Calculations with PBEsol in Quantum ESPRESSO were used to find at which biaxial strain in the (001) plane the volume per atom of NbNi3 (I4/mmm) came to 11.99 Å³, within 0.02 Å³. Only the settings -1.5, -0.75, 0, +0.75 and +1.5 % were open to calculation.

The search began at 0 %, where the calculation gave 11.89 Å³. The value so far was too low. Since stretching a crystal usually gives it more volume, the next run used +0.75 %, which gave 11.98 Å³. This was within the tolerance, and the search ended.